Reaching a target volume per atom in Si5Ge4SnC2 (Cm) by adjusting the strain along [100] under uniaxial stress

The target is a volume per atom of 18.264 Å³ for Si5Ge4SnC2 (Cm), with a tolerance of 0.010 Å³. Runs with SCAN in GPAW 26.7.0 are made at different values of the strain along [100] under uniaxial stress until it is met. No settings other than 0, +0.8, +1.6 and +2.4 % can be run.

The initial run is made at 0 % and gives 18.155 Å³. The value so far is too low. It is known that stretching a crystal usually gives it more volume. The next run therefore uses +1.6 %, which gives 18.297 Å³. With the target between the values at 0 % and +1.6 %, the search moves to +0.8 %. This run gives 18.225 Å³. A linear interpolation between the results for +0.8 % and +1.6 % reaches the target of 18.264 Å³ at about +1.23 %. That point lies between two available settings. Neither of them meets the tolerance. The closest result is 18.297 Å³, for +1.6 %.